Which of 17 crystals that contain tantalum has a density of 13.0 g/cm³, within 0.3 g/cm³? We calculated the density for one candidate at a time with SevenNet-l3i5 in SevenNet 0.13.0. Known values of the mean atomic mass for the candidates are as follows.

| candidate | structure | mean atomic mass (u) |
|---|---|---|
| TaWC | P3m1 | 125.60 |
| Ta2O5 | I4/mmm | 63.13 |
| TaNb2C3 | Immm | 67.13 |
| TiTaAl2 | P3m1 | 70.70 |
| TaNbN2 | P-6m2 | 75.47 |
| RbLiTa2O6 | R3m | 55.03 |
| TaWMo2Si8 | Cmm2 | 65.11 |
| TaNbN2 | Pmma | 75.47 |
| TaPb2BiO6 | Amm2 | 90.03 |
| Ta3Al4Ni2 | C222 | 85.35 |
| Hf2TaC3 | P-3m1 | 95.66 |
| Ta2Ni | I4/mcm | 140.20 |
| ScTaSiGe | Pmc2_1 | 81.66 |
| TaNb2N3 | Immm | 68.13 |
| TaVTe8 | P422 | 125.27 |
| LaScTaNbO8 | P1 | 48.81 |
| Sr2TaGaO6 | P4/mcc | 52.19 |

The choice is guided by earlier results for crystals that contain tantalum: in these, a higher mean atomic mass usually comes with a higher density.

1. Starting with TaWMo2Si8, we obtain 7.8 g/cm³.
2. Too low. A higher mean atomic mass should help, so TaWC (125.60 u) comes next, giving 15.4 g/cm³.
3. From the last two runs, a linear estimate points to a mean atomic mass of about 106.50 u. Hf2TaC3, with 95.66 u, is closest among the rest and yields 13.1 g/cm³.

This meets the target of 13.0 g/cm³, so it is the crystal in question.